Exercise: tuning the volume per atom of Zn2SeS (P-4m2) through the strain along [100] under uniaxial stress

The task is to find the strain along [100] under uniaxial stress that brings the volume per atom of Zn2SeS (P-4m2) to 20.880 Å³, within 0.006 Å³. Each run is a calculation with PBE+D3(BJ) in SIESTA 5.4.2. Runs are possible only at the settings -1.5, -1, -0.5 and 0 %.

The first run is at 0 %. It gives 20.955 Å³. We have a value that is too high. It is known that stretching a crystal usually gives it more volume. That points the search toward −0.5 %. With −0.5 % we obtain 20.922 Å³.

A linear estimate from the last two runs gives about −1.14 %. The nearest setting we can use is −1 %. There the value is 20.882 Å³. This lies within the tolerance, so we are done.

All runs from this exercise are collected in the following table. The order is the order of calculation.

```
strain (%)  volume per atom (Å³)
0                         20.955
−0.5                      20.922
−1                        20.882
```